Target for this search: a volume per atom of 11.14 Å³ for CaTiO3 (Pnma), within 0.01 Å³, set by choosing the strain along [001] under uniaxial stress. The runs are done with WC in SIESTA. At present, the calculations can be carried out at -1, -0.5, 0, +0.5 and +1 % only.

A first run at 0 % comes out at 11.10 Å³.

The value so far is too low. Because stretching a crystal usually gives it more volume, the next run uses +1 %, which gives 11.14 Å³.

This lies within the tolerance, so the search ends here.